This search asks at which pressure Al2Ga4P3N3 (P3m1) reaches a volume per atom of 14.072 Å³, within 0.050 Å³. CP2K 2026.2 with LDA supplies the values. Only the settings 0, 3, 6 and 9 GPa are available for a run, and the search stays within them.

Starting at 0 GPa, we find 15.066 Å³. At this point the value is too high. The next run uses 3 GPa, because pressure lowers the volume per atom, and it gives 14.705 Å³. A straight line through the last two runs reaches the target at about 8.3 GPa. The nearest available setting is 9 GPa, and it gives 14.103 Å³. With this value inside the tolerance, no further run is needed.